### Locating the strain along [1-100] under uniaxial stress at which ScAl2N3 (P3m1) attains a target minimum direct gap

We determine the strain along [1-100] under uniaxial stress at which the minimum direct gap of ScAl2N3 (P3m1) reaches 3.07 eV within 0.01 eV, using vdW-DF2 calculations in SIESTA. Geometries were taken from a preceding PBEsol relaxation. Calculations are available only at the following settings: 0, +1.5, +3 and +4.5 %.

The first run, at 0 %, gives 3.02 eV.
An extreme setting was tried first. Its result was too low, which leaves only the settings on one side of it. Of these, +3 % is run next and gives 3.12 eV.
A linear fit to the two most recent results places the target near +1.5 %. At +1.5 %, the nearest setting available, the result is 3.07 eV.
With this result inside the tolerance, the search concludes after three runs.